The aim is to find the biaxial strain in the (001) plane at which SiGeO4 (Cmmm) reaches a volume per atom of 8.864 Å³, to within 0.010 Å³. We use rigid-ion Morse calculations, run in LAMMPS. The settings we can compute are limited to 0, +0.8, +1.6 and +2.4 %.

The first run, at +0.8 %, gives 8.960 Å³.

With the value too high at this point, the physics helps: stretching a crystal usually gives it more volume. Following that, the next setting is 0 %, which gave 8.868 Å³.

That falls within the tolerance, which finishes the search after two runs.